### Lattice parameter b of Al4CuRh (Cmmm) as a function of pressure

Target: a lattice parameter b of 8.13 Å for Al4CuRh (Cmmm), to within 0.02 Å. Variable: pressure. Calculations: PBEsol, Quantum ESPRESSO. Calculations are available only at 0, 5, 10 and 15 GPa.

The first run, at 5 GPa, gives 8.33 Å. The result is too high. The next setting, 10 GPa, was taken on the side indicated by the fact that pressure usually shortens the lattice parameters. It gave 8.22 Å. By a linear estimate from the two latest runs, the target lies at about 14.1 GPa. The run is made at 15 GPa, the nearest possible setting, and gives 8.13 Å. This satisfies the tolerance for the target value 8.13 Å, and the search ends after three runs.